Which biaxial strain in the (0001) plane gives LiBiO3 (R-3c) a mean nearest-neighbour distance of 1.8919 Å? We accept results within 0.0030 Å. The calculations use VASP with PBEsol. Only a fixed set of settings can be used. These are -3, -2, -1 and 0 %.

The first run, at 0 %, gives 1.9519 Å.

From physics we know that stretching a crystal usually moves its atoms apart. The current value is too high, so we move to -1 %. The result is 1.9310 Å.

A straight line through the last two runs reaches the target at about -2.9 %. The nearest available setting is -3 %. It gives 1.8927 Å.

It is within the tolerance. So three runs were enough to reach the target.

Each run is shown below, in the order in which it was made.

| strain (%) | mean nearest-neighbour distance (Å) |
|---|---|
| 0 | 1.9519 |
| -1 | 1.9310 |
| -3 | 1.8927 |